Progress on a search of crystals with the fluorite structure by minimum optical phonon frequency

Among 10 crystals with the fluorite structure, we want one with a minimum optical phonon frequency of 272.5 cm⁻¹, accepting a deviation of up to 9.0 cm⁻¹. The candidates are run one by one with PET-MAD-S 1.6 in UPET. Previous calculations supply the mean nearest-neighbour distance of each candidate. They are summarised in the following table.

| candidate | mean nearest-neighbour distance (Å) |
|---|---|
| CaCl2 | 2.9013 |
| ZrO2 | 2.2010 |
| ThO2 | 2.4263 |
| GePb2 | 3.1037 |
| LaN2 | 2.4940 |
| PbF2 | 2.5671 |
| HfO2 | 2.1882 |
| SnO2 | 2.1979 |
| AuSb2 | 2.9553 |
| MgF2 | 2.1291 |

We let earlier results guide the search. For crystals with the fluorite structure, those with a larger mean nearest-neighbour distance have mostly shown a lower minimum optical phonon frequency.

1. The search begins with HfO2, with a minimum optical phonon frequency of 227.2 cm⁻¹.
2. Since the value is too low, we picked MgF2, which has a smaller mean nearest-neighbour distance of 2.1291 Å. The result is 272.1 cm⁻¹.

MgF2 meets the target with 272.1 cm⁻¹, after two runs.